For HfNbCo4Si4 (Cmmm), the biaxial strain in the (010) plane was sought at which the volume per atom equalled 13.21 Å³ to within 0.02 Å³. The runs used PBE in VASP 6.6.1. Runs were possible only at the following settings: 0, +0.8, +1.6 and +2.4 %.

Starting at 0 %, the calculated value was 13.09 Å³. Because stretching a crystal usually gives it more volume, a result that was too low indicated which side to search next. The workflow ran +1.6 % and obtained 13.35 Å³. The last two runs, joined by a straight line, pointed to about +0.74 %. At +0.8 %, the closest available setting, the result was 13.22 Å³. This was within the tolerance of the target, and the search ended after three runs.